# Target volume per atom for NaZnAs (P4/nmm): search over biaxial strain in the (001) plane

The aim is to find the biaxial strain in the (001) plane at which the volume per atom of NaZnAs (P4/nmm) reaches 20.371 Å³, within 0.030 Å³. This is determined by calculations with PBEsol in Quantum ESPRESSO. Calculations are available only at the following settings: 0, +0.75, +1.5 and +2.25 %.

At +0.75 %, the first run yields 20.179 Å³. It is known that stretching a crystal usually gives it more volume. As the value was too low, the search moved to +2.25 %, and the result was 20.561 Å³. From a straight line through the two latest runs, the target lies at about +1.50 %. The nearest setting available is +1.5 %. It gives 20.381 Å³. This meets the target within the tolerance. In total, three runs were needed.